The question is at which strain along [100] under uniaxial stress the volume per atom of TiCrCN (P4/mmm) reaches 8.64 Å³, within 0.01 Å³. We answer it with LDA calculations in VASP 6.6.1. The available runs are at -3, -2, -1 and 0 % only.

Run one, at 0 %: 8.78 Å³. So far the result is too high. The physics helps here: stretching a crystal usually gives it more volume. Following that, we run -2 % and obtain 8.69 Å³. The linear estimate from the last two runs is about -3.1 %. The nearest setting we can use is -3 %: 8.65 Å³. The result matches 8.64 Å³ within the tolerance, which ends the search after three runs.